Search over strain along [0001] under uniaxial stress for a target volume per atom of NaS (P6_3/mmc)

This section finds the strain along [0001] under uniaxial stress giving NaS (P6_3/mmc) a volume per atom of 23.243 Å³, within 0.010 Å³, using CHGNet 0.3.0 calculations in the chgnet package. Runs exist for -1, -0.5, 0, +0.5 and +1 % only. Other settings are not covered.

The first run, at 0 %, gives 23.122 Å³.

The current value is too low. Since stretching a crystal usually gives it more volume, the next setting is +0.5 %, which gives 23.187 Å³.

The last two runs, joined by a straight line, give an estimate of +0.93 %. At +1 %, the nearest setting available, the result is 23.248 Å³.

This value meets the target within the tolerance, and the search is finished after three runs.